A target mean nearest-neighbour distance among crystals of space group Pm

This section searches 10 crystals of space group Pm for a mean nearest-neighbour distance of 2.98 Å, with a tolerance of 0.01 Å. Each candidate is calculated in turn with LDA using SIESTA 5.4.2.

For all candidates, the mean atomic mass is already available, as listed below.

```
candidate,mean atomic mass (u)
WSnO5,54.6
Pd2Pt2SiGe3,106.1
Pd4SiGe3,84.0
NiPdIr2Ge4,105.0
LiInBiSb7Te14,123.7
ZrTa3Si4,93.3
TiSnSe3S,72.6
Ni2PdIrSi4,66.0
Al3Cu4Ru3,63.8
ReMo3Se3S5,72.6
```

For crystals of space group Pm, earlier results indicate that the mean atomic mass and the mean nearest-neighbour distance mostly rise together: a higher mean atomic mass tends to accompany a larger mean nearest-neighbour distance. The choice of candidates follows this. Starting with ZrTa3Si4, the mean nearest-neighbour distance is found to be 2.50 Å. Too low a value calls for a higher mean atomic mass, so LiInBiSb7Te14 (123.7 u) follows. It gives 2.98 Å. With this result the search for a crystal matching 2.98 Å is complete.